Setting the volume per atom of SnS2 (Fd-3m) by adjusting the strain along [110] under uniaxial stress

The target is a volume per atom of 23.457 Å³ for SnS2 (Fd-3m), with a tolerance of 0.020 Å³, and the setting to be varied is the strain along [110] under uniaxial stress. The calculations are done with PET-MAD-S 1.6 in UPET 0.3.1. Runs can be carried out only at -1, 0, +1 and +2 %, so the answer has to be found among these settings.

Starting at +1 %, the calculation returns 23.711 Å³. Stretching a crystal usually gives it more volume, as is known from physics. With the current value too high, this fixes the side on which the next setting lies, and -1 % was therefore run. Its result was 23.458 Å³. The value now agrees with the target of 23.457 Å³ within the tolerance, and the search is complete after two runs.